**Crystals that contain tellurium: screening by minimum direct gap**

For 12 crystals that contain tellurium, the question is which one has a minimum direct gap of 1.02 eV within 0.02 eV. Runs use rev-vdW-DF2 with VASP, one crystal at a time.

The following values of mean nearest-neighbour distance come from earlier calculations on the candidates.

```
candidate     structure  mean nearest-neighbour distance (Å)
LaGe2SbTe5         P3m1                               3.0215
GeSnTeSe            R3m                               2.8736
SbTeCl           P6_3mc                               2.9470
WMoTe3Se         P2_1/m                               2.6400
Ge8TeSe4S3           Pm                               2.5334
Mo4Te5Se3            Pm                               2.6243
W4Te3Se5             Cm                               2.5924
Zn2SnTe3           P3m1                               2.7218
Ge2Sn2TeSeS2         Pm                               2.5938
SnPb4Te4Se          R3m                               3.1890
Mo2Te3S            P3m1                               2.6322
Hg4TeSO8             P2                               1.8335
```

Earlier results for crystals that contain tellurium show that those with a larger mean nearest-neighbour distance mostly have a smaller minimum direct gap. This trend guides the choice of candidates, and it applies only to crystals that contain tellurium.

The first candidate is SnPb4Te4Se, with a minimum direct gap of 0.51 eV. The result falls short of the target. Next is W4Te3Se5, whose mean nearest-neighbour distance is smaller at 2.5924 Å, and it gives 1.02 eV. This crystal is the one sought, and the search ends after two runs.